## Screening crystals of space group Pmm2 that contain sulfur by density

There are 17 crystals of space group Pmm2 that contain sulfur to choose from, and the aim is a density of 6.86 g/cm³, within 0.07 g/cm³. Each candidate's density is computed separately at the rev-vdW-DF2 level in Quantum ESPRESSO 7.5. The following table lists the known mean atomic mass of all candidates.

```
candidate	mean atomic mass (u)
Ti2ReWS8	60
NbW2MoS8	68
NbReWMoS8	68
Nb2ReWS8	68
ReMo3S8	61
Pb4Se3S	137
Nb3MoS8	53
NbReW2S8	75
Sn4Se3S	93
ReW2MoS8	76
WMo3S8	61
Nb2WMoS8	60
ReWMo2S8	68
V2ReWS8	61
VMo3Te6S2	97
Nb2ReMoS8	60
VWMo2S8	57
```

Which candidate to try is decided with reference to crystals of space group Pmm2 that contain sulfur, for which earlier work shows that a higher mean atomic mass is mostly accompanied by a higher density. Starting with Pb4Se3S, one obtains a density of 7.95 g/cm³. To lower the result, a candidate with a lower mean atomic mass is needed, and VMo3Te6S2 (97 u) is calculated next, giving 6.82 g/cm³. The result agrees with the target of 6.86 g/cm³ to within the tolerance, so this crystal is the one required.